Which of 11 crystals of four elements has an effective hole mass of 2.38 mₑ, within 0.09 mₑ? The effective hole mass is calculated with HLE17 in VASP, one candidate at a time. Before these calculations, the structures were relaxed using HSE06.

The table lists the band gap of every candidate, as known from earlier calculations.

```
candidate    structure  band gap (eV)
AlGaCu2Se4         I-4           1.34
Al2Cu2SeS3          C2           2.57
AlGaAu2Se4         I-4           0.53
ZnSiAsP            P-4           2.12
GaCdSbSe           R3m           0.43
ZnSiAsP     I2_12_12_1           2.07
Ba3ZnP2O        P4/mmm           1.43
Mg2ZnCdTe4          Cm           2.12
Ba2AgSbO6         I4/m           0.82
AlCdSbSe           R3m           1.17
ScInAg2S4          I-4           2.22
```

Guide: for crystals of four elements, earlier results show a larger effective hole mass mostly where the band gap is larger.

The first run, for GaCdSbSe, gives 0.08 mₑ. Below the target, so a larger band gap is needed: ScInAg2S4, at 2.22 eV, gives 2.44 mₑ. This matches 2.38 mₑ within the tolerance, so this crystal is the one looked for.